I looked for the share of P replaced by As at which the maximum zone-centre vibration frequency of GaAlP2 (P-4m2) hits 418.9 cm⁻¹ (tolerance 3.0 cm⁻¹), using PBEsol in VASP. Runs are only available at 0, 25, 50, 75 and 100 %.

The first run, at 25 %, gives 431.8 cm⁻¹. Too high, but one run can't show which way to move. A second run at 75 %: 411.4 cm⁻¹.

The last two runs, joined by a straight line, put the target near 57 %. The closest available, 50 %, gives 428.6 cm⁻¹. The target of 418.9 cm⁻¹ lies between the results for 50 % and 75 %, which are adjacent settings, yet neither is within the tolerance. 75 % comes closest at 411.4 cm⁻¹. Linear interpolation puts the crossing near 64 %.